Using revPBE in the unnamed code, the band gap is calculated candidate by candidate until one of the 10 crystals of three elements comes within 0.20 eV of 2.09 eV. The mean atomic mass is already known for every candidate and is listed below.

```json
[
  {"candidate": "LaTiO3", "structure": "cubic perovskite", "mean atomic mass (u)": 46.95},
  {"candidate": "WMoS6", "structure": "P4/mmm", "mean atomic mass (u)": 59.02},
  {"candidate": "In2SbP", "structure": "P-4m2", "mean atomic mass (u)": 95.59},
  {"candidate": "Lu2Ru3Si5", "structure": "Ibam", "mean atomic mass (u)": 79.36},
  {"candidate": "ZnGeN2", "structure": "Pna2_1", "mean atomic mass (u)": 41.51},
  {"candidate": "Ge5SnN8", "structure": "Pm", "mean atomic mass (u)": 42.42},
  {"candidate": "SiGe5N8", "structure": "Pm", "mean atomic mass (u)": 35.95},
  {"candidate": "LiAlO2", "structure": "R-3m", "mean atomic mass (u)": 16.48},
  {"candidate": "Zr3HfO8", "structure": "P-4m2", "mean atomic mass (u)": 48.35},
  {"candidate": "Lu2Fe3Si5", "structure": "Ibam", "mean atomic mass (u)": 65.79}
]
```

Earlier results for crystals of three elements show that those with a higher mean atomic mass mostly have a smaller band gap. This guides the choice of candidates.

1. A first calculation for LiAlO2 yields a band gap of 6.00 eV.
2. With the result too high, WMoS6 follows, having a higher mean atomic mass of 59.02 u. It gives 0.00 eV.
3. A straight line through the last two results puts the target at a mean atomic mass of about 44.20 u. Of the remaining candidates, Ge5SnN8 comes nearest (42.42 u), and it gives 1.19 eV.
4. A linear estimate from the last two results gives a mean atomic mass of about 29.87 u. With 35.95 u, SiGe5N8 is the closest of the remaining crystals, and it yields 2.11 eV.

This crystal is the one that was looked for, found after four runs.